In this example we search 10 films that contain sodium for a surface energy of 0.705 J/m², allowing 0.020 J/m², and we calculate the surface energy of one candidate at a time with PET-OMat-S in UPET 0.3.1.

The following table summarises the mean nearest-neighbour distance for all candidates, as obtained in earlier calculations.

<table>
<tr><th>candidate</th><th>crystal structure</th><th>film</th><th>mean nearest-neighbour distance (Å)</th></tr>
<tr><td>Na2LiNi3O6(001)</td><td>P-1</td><td>18.6 Å</td><td>1.989</td></tr>
<tr><td>NaPd3(100)</td><td>I4/mmm</td><td>3.9 Å</td><td>2.691</td></tr>
<tr><td>Na5BrCl4(11-20)</td><td>R-3m</td><td>6.0 Å</td><td>2.805</td></tr>
<tr><td>NaBeAs(11-20)</td><td>P6_3/mmc</td><td>3.8 Å</td><td>2.322</td></tr>
<tr><td>NaCrS2(11-20)</td><td>R-3m</td><td>5.3 Å</td><td>2.430</td></tr>
<tr><td>Na6ZnSn2(010)</td><td>C2/m</td><td>10.9 Å</td><td>2.952</td></tr>
<tr><td>NaHg(001)</td><td>Cmcm</td><td>10.7 Å</td><td>3.187</td></tr>
<tr><td>Na3AlGeSe(010)</td><td>Ima2</td><td>20.6 Å</td><td>2.772</td></tr>
<tr><td>Na4AgCl5(100)</td><td>Immm</td><td>4.0 Å</td><td>2.628</td></tr>
<tr><td>NaMnP(100)</td><td>P4/nmm</td><td>3.8 Å</td><td>2.485</td></tr>
</table>

Since earlier results for films that contain sodium mostly pair a larger mean nearest-neighbour distance with a lower surface energy, we can use the mean nearest-neighbour distance to steer the search among these candidates. We start with Na5BrCl4(11-20), whose surface energy comes out as 0.312 J/m². As the last result is too low, we pick NaBeAs(11-20), whose mean nearest-neighbour distance of 2.322 Å is smaller, and find 0.693 J/m². This crystal thus meets the target of 0.705 J/m² within the tolerance, and the search is complete after two runs.